**Tuning the density of HfMoCN (P3m1) by biaxial strain in the (0001) plane**

The aim was to find the biaxial strain in the (0001) plane at which HfMoCN (P3m1) attained a density of 11.178 g/cm³ within 0.030 g/cm³. Calculations were performed with PET-OMat-S in UPET 0.3.1. Only the settings -1.5, 0, +1.5 and +3 % were available for the calculations.

We started at 0 % and obtained 11.370 g/cm³. The result was too high, so the next setting was taken on the side indicated by the relation that stretching a crystal usually lowers its density. +3 % was then calculated, giving 10.954 g/cm³.

Drawing a straight line through the last two points gave an estimate of about +1.4 %. The nearest available setting was +1.5 %, which gave 11.165 g/cm³. This met the target of 11.178 g/cm³ within the tolerance, completing the search after three runs.

The runs described above were made in the order shown below.

```
strain (%)  density (g/cm³)
0                    11.370
3                    10.954
1.5                  11.165
```